### Screening crystals with the cubic perovskite structure that contain fluorine for a target maximum atomic spin moment

In this protocol the maximum atomic spin moment of 8 crystals with the cubic perovskite structure that contain fluorine is calculated one crystal after the other with PBEsol in Quantum ESPRESSO until one of them reaches 2.161 μB within 0.100 μB.

The starting point is the mean nearest-neighbour distance of the candidates, taken from earlier calculations and given in the following table.

| candidate | mean nearest-neighbour distance (Å) |
|---|---|
| RbFeF3 | 2.2379 |
| RbNiF3 | 2.1850 |
| CsMnF3 | 2.3263 |
| NaMnF3 | 2.2255 |
| NiHgF3 | 2.1662 |
| RbMnF3 | 2.2776 |
| LiMnF3 | 2.2136 |
| KMnF3 | 2.2525 |

Since earlier results for crystals with the cubic perovskite structure that contain fluorine show a larger maximum atomic spin moment mostly accompanying a larger mean nearest-neighbour distance, this relation serves as a guide in the search.

The search starts with RbMnF3, whose maximum atomic spin moment is calculated to be 4.102 μB. To bring the value down toward the target, a crystal with a smaller mean nearest-neighbour distance is chosen next: RbNiF3, at 2.1850 Å, which gives 1.499 μB. The straight line through the last two results hits the target near 2.2086 Å in mean nearest-neighbour distance. Of the crystals left, LiMnF3 is nearest, with 2.2136 Å. It comes out at 4.030 μB. With the target set at 2.161 μB, the computed values and the rule behind the search indicate that the crystal sought should have a mean nearest-neighbour distance somewhere between 2.1850 Å and 2.2136 Å. None of the untried candidates lies in that range, so the search ends after three runs. The result that came nearest was 1.499 μB, obtained for RbNiF3.